In this example we wanted to know at which strain along [010] under uniaxial stress the transverse strain of AlCuBr2Cl2 (Cm) reached 0.46 %, within 0.05 %. We answered this with PBE+D3(BJ) calculations in VASP. We restricted ourselves to -2, -1, +1 and +2 %, because no calculations could be carried out at any other setting.

At +2 %, the first calculation gave -0.51 %. At this point the value was too low. We knew that a crystal that is stretched in one direction usually shrinks across it, so we chose +1 % as the next setting, on the side that this pointed to. It gave -0.25 %.

A linear estimate from the last two runs put the target near -1.7 %. We used -2 %, the closest setting we could take, and obtained 0.47 %. This met the target of 0.46 % within the tolerance, so we stopped.